Calculations with PBE in the unnamed code were performed for one candidate at a time, in order to identify among 10 crystals of space group P3m1 one whose density of states near the Fermi level is 0.7 states/eV per atom, within 0.1 states/eV per atom. The structures used had been relaxed beforehand with PBEsol. For all candidates, the mean atomic mass is known in advance, as listed below.

\begin{tabular}{lr}
\hline
candidate & mean atomic mass (u) \\
\hline
Mn3Au2PtSb3 & 124.35 \\
Co2CuW & 91.31 \\
HfCo2Cu & 89.98 \\
Mn3Co2PtSb3 & 93.67 \\
Mn3PtRu2Sb3 & 103.03 \\
TaCo2Cu & 90.59 \\
Mn3Ni2PtSb3 & 93.62 \\
Mn3Cu2PtSb3 & 94.70 \\
TiCo2Cu & 57.32 \\
NbCo2Cu & 68.58 \\
\hline
\end{tabular}

Among crystals of space group P3m1, a higher mean atomic mass has been found in earlier results to go mostly with a lower density of states near the Fermi level, and the choice of candidates was guided accordingly. For Mn3Au2PtSb3, the first candidate, the calculation gave 0.3 states/eV per atom. This result is too low, so a candidate with a lower mean atomic mass was taken next: Mn3PtRu2Sb3, with a mean atomic mass of 103.03 u. It gave 0.7 states/eV per atom. This crystal was therefore identified as the one sought, after two runs.